The search looks among 11 crystals that contain titanium for one with a formation energy of −1.89 eV/atom, to within 0.08 eV/atom. Candidates are calculated one after the other with PBEsol in Quantum ESPRESSO.

Earlier calculations give the volume per atom of each candidate, as listed below.

| candidate | volume per atom (Å³) |
|---|---|
| TiNiSi2 (P4/mmm) | 12.44 |
| ZrTi3N4 (C2/m) | 9.96 |
| TiMoN (I4_1md) | 11.80 |
| HfTiN2 (P4/mmm) | 10.46 |
| Ba2HfTiO6 (P4/mmm) | 13.54 |
| ScTi3Ru4 (Im-3m) | 14.51 |
| TiWO4 (Pnc2) | 10.69 |
| Ti2NClF2 (Pmmm) | 13.22 |
| TiZn (CsCl type) | 14.84 |
| TiWN (P3m1) | 11.92 |
| TiTaGe2 (Amm2) | 16.09 |

Among crystals that contain titanium, a larger volume per atom has mostly gone with a higher formation energy in earlier results, and the search uses this as a guide. Starting with TiMoN, the formation energy comes out at −0.98 eV/atom. Since the value is too high, the search turns to a smaller volume per atom, choosing ZrTi3N4 (9.96 Å³). It gives −1.92 eV/atom. Since the value is within the tolerance, this crystal is the answer, and no further crystals need to be checked.